The task is to find, among 15 crystals of space group Pm, a crystal whose formation energy is -0.3101 eV/atom, with a tolerance of 0.0400 eV/atom. Each candidate is calculated in turn using PET-OMAD-S in UPET.

The table below lists the volume per atom of each candidate, taken from earlier calculations.

```
candidate      volume per atom (Å³)
YGa2BN4                       11.11
HfSi7C8                       11.01
TiPdPt2Si3Ge                  15.26
Al4Ga4SbAs7                   23.49
Al5GaN6                       10.64
Al3Ga2In3As8                  24.73
Hg2BiSbAs2                    26.69
SnPb3Te2Se2                   30.55
CdHg3Te2Se2                   31.55
AlIn7Sb3As2P3                 28.65
AlIn5As3P3                    25.86
Ti3NbSi3Ge                    14.86
TaW3Mo2B2P2                   12.78
Al6AsN5                       12.06
Ag3AuHg4Te4I4                 33.24
```

Among crystals of space group Pm, a larger volume per atom has mostly gone together with a higher formation energy in earlier results, and this is used to choose among the candidates.

The search begins with Ti3NbSi3Ge, for which the calculation gives -0.5410 eV/atom. That is too low, so the next candidate is a crystal with a larger volume per atom: Al4Ga4SbAs7, whose volume per atom is 23.49 Å³. It gives -0.3347 eV/atom. Since this agrees with -0.3101 eV/atom, the crystal sought has been found, after two runs.